Target: a volume per atom of 17.76 Å³, within 0.20 Å³. Candidates: 13 crystals that contain iron. Method: rSCAN in VASP 6.6.1, one candidate per run.

For each candidate, the mean atomic mass is known in advance. The table lists it.

```
candidate	structure	mean atomic mass (u)
FeAg	P4/mmm	82
Be5Al4Fe2	C2/m	24
LaFe3Si2	P6/mmm	60
CrFeNiPt	Pmm2	90
Fe2CoNi	P4/mmm	57
FeCo3	Cu3Au type	58
Fe3Co2Ni	P-3m1	57
FeW	CsCl type	120
NaFeAs	P4/nmm	51
Sr2FeNiO6	P4/mmm	39
Fe3Pt	Cu3Au type	91
FePt	P4/mmm	125
Ta2Fe2BiSb	P-4m2	134
```

Previous results on crystals that contain iron indicate that the volume per atom is mostly larger when the mean atomic mass is higher. This trend directs the search.

For Fe3Co2Ni, the first candidate, the volume per atom is 11.37 Å³. This is too low, so the next candidate has a higher mean atomic mass: Ta2Fe2BiSb, with 134 u. It gives 17.77 Å³. The crystal meets the criterion, so no further candidate is needed. Total: two runs.